Our aim is to find the biaxial strain in the (001) plane at which Al8Cu2PtRu (C222) has a mean nearest-neighbour distance of 2.515 Å, within 0.002 Å. To this end we carry out a series of PBEsol calculations in VASP 6.6.1. In answering this, we are restricted to the settings at which a run can be made, namely -2.25, -1.5, -0.75 and 0 %.

Our first run is made at 0 % and returns 2.537 Å. To correct a value that is too high, we use the fact that stretching a crystal usually moves its atoms apart. It points to −1.5 % as the next setting, for which we find 2.520 Å. A linear estimate from the last two runs places the target near −1.94 %. The nearest setting we can use is −2.25 %, and there the calculation gives 2.512 Å. The neighbouring settings −2.25 % and −1.5 % give results on either side of the target of 2.515 Å, yet neither falls within the tolerance. The closer of the two is −2.25 %, with 2.512 Å, and a straight line between the two results would reach the target at about −1.97 %.